**Screening crystals that contain tungsten for a set maximum zone-centre phonon frequency without LO shift**

Using PET-OMAD-S+D3(BJ) in UPET 0.3.1, we calculate the maximum zone-centre phonon frequency without LO shift of 13 crystals that contain tungsten, one at a time, until we find one at 890.8 cm⁻¹ within 20.0 cm⁻¹.

The following table gives the known mean atomic mass for every candidate.

```
candidate  structure  mean atomic mass (u)
WMoSe4         P-6m2                    99
W4Te3Se5        P3m1                   126
W2SeS3          Pmm2                    90
CaWO4         I4_1/a                    48
WMo3S8         P-6m2                    61
WSnO5             Pm                    55
W4TeS7          P3m1                    91
WSe2        P6_3/mmc                   114
WMoTeSe3      Pmn2_1                   107
WMoO4             Cm                    57
W2Te3Se         P3m1                   138
WMo2Si6         C222                    60
InAgW2O8          P2                    60
```

Earlier results for crystals that contain tungsten show that those with a higher mean atomic mass mostly have a lower maximum zone-centre phonon frequency without LO shift. We use this to guide the choice among the candidates. Our first calculation is for WMoSe4, with a result of 357.8 cm⁻¹. That is too low, so next we take a crystal with a lower mean atomic mass: CaWO4, whose mean atomic mass is 48 u. It gives 904.2 cm⁻¹. This is the crystal that meets the target, found after two runs.